I looked for the share of Na replaced by Ag at which Na2Se (antifluorite) has a density of 4.4 g/cm³, within 0.2 g/cm³. The runs used r2SCAN in GPAW. We can only run it at 0, 37.5, 62.5 and 100 %.

I started at 62.5 %. That gave 5.6 g/cm³. That is too high. One run doesn't tell which way to go, so I ran a second one at 0 %. It gave 2.7 g/cm³. Drawing a straight line through the last two points gives about 37 %. The closest I could run was 37.5 %, which gave 4.4 g/cm³. This lies within the tolerance of the target. The search took three runs.